The task: find the share of Hf replaced by Ti that gives Hf3Si2 (P4/mbm) a density of 5.72 g/cm³, within 0.30 g/cm³. We use r2SCAN in VASP 6.6.1. The available runs use 0, 16.7, 50, 83.3 and 100 %, and nothing lies in between.

At 0 %, the first calculation yields 10.99 g/cm³. The search starts at the end of the available range, but the value there is too high. As a result, every remaining candidate lies on one side, and 16.7 % comes next. It yields 9.99 g/cm³.

From a straight line through the last two points, the target lies at about 88 %. The nearest setting, 83.3 %, gives 5.64 g/cm³. With this value inside the tolerance, no further run is needed.